For KAuSeO6 (P312), the pressure yielding a volume per atom of 13.64 Å³ to within 0.10 Å³ is sought. PBEsol+D3 calculations with GPAW are used for this purpose. The accessible settings were limited to 0, 4, 8 and 12 GPa, and no intermediate values were considered.

At 0 GPa, a value of 14.53 Å³ is obtained.

4 GPa was tried next, because the value so far was too high and pressure lowers the volume per atom. It gave 13.57 Å³.

The target of 13.64 Å³ is thus met within the tolerance, and no further runs were required.

If the runs are interpolated, exactly 13.64 Å³ is reached at about 3.71 GPa.